The volume per atom of AlCuO2 (P6_3/mmc) as a function of biaxial strain in the (11-20) plane

Using r2SCAN in the unnamed code, we search for the biaxial strain in the (11-20) plane at which AlCuO2 (P6_3/mmc) has a volume per atom of 9.408 Å³, to within 0.020 Å³. Calculations are available only at -3.6, -2.4, -1.2 and 0 %.

The first run, at 0 %, gives 9.896 Å³. The value so far is too high. Since stretching a crystal usually gives it more volume, the next run used -1.2 %, which gave 9.727 Å³. A straight line through the two most recent points meets the target near -3.5 %. The run at -3.6 %, the nearest possible setting, yields 9.411 Å³. The result meets the target of 9.408 Å³ within the tolerance, ending the search after three runs.